This workflow looks for the biaxial strain in the (001) plane that brings the minimum direct gap of LiInO2 (P4/nmm) to 1.731 eV, with a tolerance of 0.005 eV. The calculations use r2SCAN+D3(BJ) in GPAW. Before these calculations, the structures had been relaxed with a different method, PBE+D3(BJ). The set of settings for which runs can be carried out is fixed to -1.5, -0.75, 0, +0.75 and +1.5 %.

A first run is made at 0 %. It gives 1.681 eV.

This is below the target, and a single run does not show which way to move, so a second run is made at +0.75 %. It gives 1.706 eV.

A linear estimate from the last two results places the target near +1.50 %. The next run is therefore at +1.5 %, the closest setting available, and it gives 1.730 eV.

This value matches 1.731 eV within the tolerance, which ends the search.

For reference, the following table gives each run in sequence, as it was performed.

```
strain (%)  minimum direct gap (eV)
0                             1.681
0.75                          1.706
1.5                           1.730
```